At which strain along [001] under uniaxial stress does the transverse strain of BaZr2PbO6 (Pmm2) reach 0.301 %, within 0.040 %? This section answers the question with PBEsol calculations in VASP 6.6.1. Calculations are available only at -1.6, -0.8, +0.8 and +1.6 %.

The search starts at +1.6 %, where the result is -0.424 %. So far the value is too low. It is known that a crystal that is stretched in one direction usually shrinks across it. The next run accordingly used -0.8 % and obtained 0.211 %. The direction was right, but the step fell short, so the search proceeds to -1.6 %. The result is 0.420 %. The search ends without a suitable setting. The target 0.301 % lies between the results for the neighbouring settings -1.6 % and -0.8 %, but neither falls within the tolerance. The closest is -0.8 %, with 0.211 %, and a straight line between the two results reaches the target at about -1.14 %.